Searching crystals of space group R3m for a wanted mean nearest-neighbour distance

The search covers 14 crystals of space group R3m. Target: a mean nearest-neighbour distance of 2.5674 Å, within 0.0300 Å. Each run is one SevenNet-l3i5+D3(BJ) calculation in SevenNet 0.13.0 for one candidate.

The mean atomic mass is already known for each candidate. The table lists it.

| candidate | mean atomic mass (u) |
|---|---|
| ZnCdTeSe | 96 |
| GePbAs2 | 107 |
| TiSi4C5 | 22 |
| Ga3In2As4P | 77 |
| In5AsP4 | 77 |
| Zn3AlGaO6 | 35 |
| Zn4CdS5 | 53 |
| ScAlO3 | 24 |
| YSc2In2N5 | 48 |
| MgHgTeSe | 108 |
| Na3LiICl3 | 39 |
| LuScO3 | 54 |
| Sb2Te2S | 106 |
| AlInO3 | 38 |

For crystals of space group R3m, a higher mean atomic mass mostly means a larger mean nearest-neighbour distance. We use this to choose the next candidate.

For Ga3In2As4P, the first candidate, the mean nearest-neighbour distance is 2.4668 Å. This is too low. So the next crystal should have a higher mean atomic mass. We take ZnCdTeSe, with mean atomic mass 96 u. It gives 2.5577 Å. The target of 2.5674 Å is met by ZnCdTeSe, with 2.5577 Å.